A target mean nearest-neighbour distance among crystals that contain scandium

I look for a mean nearest-neighbour distance of 2.486 Å, within 0.050 Å, among 11 crystals that contain scandium. The calculations are done with PET-MAD-S 1.6 in UPET, one crystal at a time. The table below lists the mean atomic mass of each candidate, which is already known.

```
candidate,mean atomic mass (u)
YScAlInN4 (Pm),41.5
Sc6GaN7 (Immm),31.3
Sc2Pb (P6_3/mmc),99.0
ScAlN2 (C2/m),25.0
ScZn4 (I4/mmm),61.3
LaScO3 (P6_3/mmc),46.4
Sc3GaP4 (Cm),41.1
ScB3N4 (Cm),16.7
NaScSn (half-Heusler),62.2
ScAlB2N4 (P3m1),18.7
Sc4AlN5 (I4/mmm),27.7
```

Earlier results tell me that, for crystals that contain scandium, the mean nearest-neighbour distance mostly follows the mean atomic mass. This guides which candidate I try next.

To begin, I calculate ScAlN2 and obtain a mean nearest-neighbour distance of 2.088 Å. Since the value lies below the target, I choose a crystal with a higher mean atomic mass. This is YScAlInN4 (41.5 u), which gives 2.234 Å. Drawing a straight line through the two latest points, I expect the target at a mean atomic mass of about 70.0 u. I take NaScSn, at 62.2 u, the nearest one left, and obtain 2.924 Å. A straight line through the last two results puts the target at a mean atomic mass of about 49.1 u. Of the crystals left, LaScO3 comes nearest, at 46.4 u, and it gives 2.126 Å. From a linear estimate based on the last two results, the target should lie near a mean atomic mass of 53.5 u. The closest remaining candidate is ScZn4 (61.3 u). It gives 2.484 Å. That meets the target 2.486 Å within the tolerance, so the search ends with this crystal.